Finding a crystal with a wanted minimum direct gap among crystals of space group I-4m2

Which of 12 crystals of space group I-4m2 has a minimum direct gap of 1.7 eV, within 0.1 eV? The minimum direct gap is calculated with LDA in GPAW 26.7.0, one candidate at a time.

The following values of volume per atom for the candidates come from earlier calculations.

```
candidate  volume per atom (Å³)
Al3As2P                   21.58
TiSnO4                    12.29
LuNbSi2O8                 10.59
Al2GaP3                   20.09
AlIn2As3                  25.49
AlGa2P2N                  16.81
ScTaSi2O8                 10.13
TiSiO4                     9.87
ZnCd2Te2S                 27.50
TiGeO4                    10.82
Al2GaN3                   10.69
YTaO4                     14.13
```

Among crystals of space group I-4m2, a larger volume per atom mostly goes with a smaller minimum direct gap, according to earlier results. The choice of candidate follows this. ZnCd2Te2S comes first. Its minimum direct gap is 0.6 eV. That is too low, so a crystal with a smaller volume per atom comes next: Al3As2P, with 21.58 Å³. It gives 1.7 eV. Its result matches the target of 1.7 eV within the tolerance, and the search stops after two runs.